A target minimum direct gap among crystals that contain boron

Using VASP with PBEsol, we calculate the minimum direct gap of 11 crystals that contain boron one at a time until one comes within 0.100 eV of 1.784 eV.

For reference, the following table lists the formation energy of each candidate, taken from earlier calculations.

| candidate | structure | formation energy (eV/atom) |
|---|---|---|
| AlInBN3 | P2_1 | −0.80 |
| GaB2N3 | P3m1 | −0.75 |
| Al2InBP4 | Pmm2 | −0.29 |
| LiGeBS4 | I-4 | −0.64 |
| InB5N6 | Cm | −0.81 |
| CaGeBH | P3m1 | −0.36 |
| CuBTe2 | I-42d | 0.15 |
| NaZnBO3 | C2/c | −1.95 |
| GaInBN3 | Imm2 | −0.25 |
| Al3BN4 | Pm | −1.28 |
| Al3GaB2N6 | P31m | −1.12 |

The choice is guided by earlier results for crystals that contain boron: those whose formation energy is higher mostly have a minimum direct gap that is smaller.

First up is Al2InBP4, which gives 0.528 eV. The last result is too low, which points to a crystal with a lower formation energy. For AlInBN3, with −0.80 eV/atom, we get 2.513 eV. A linear estimate from the last two results points to a formation energy near −0.61 eV/atom. The nearest remaining candidate is LiGeBS4, at −0.64 eV/atom, which yields 2.881 eV. Here the trend fails: LiGeBS4 lands further from the target, so factors other than the formation energy must play a part. The search goes on. With the result above the target, we try CaGeBH, whose formation energy of −0.36 eV/atom is higher. Its result is 1.722 eV. This is the crystal we were looking for, so the search stops here.